The aim is to find the pressure at which ScAl2BiO6 (I-42m) has a minimum direct gap of 2.689 eV, within 0.004 eV. The minimum direct gap is calculated with PBEsol in GPAW. The available settings are limited to 0, 2, 4 and 8 GPa.

At 0 GPa, the first run yields 2.603 eV. The first run sat at the limit of the available settings and fell short of the target. The next run, with 2 GPa, gives 2.627 eV.

The last two runs, joined by a straight line, point to about 7.2 GPa. At 8 GPa, the nearest available setting, the result is 2.690 eV. This meets the target of 2.689 eV within the tolerance, and no further runs are needed.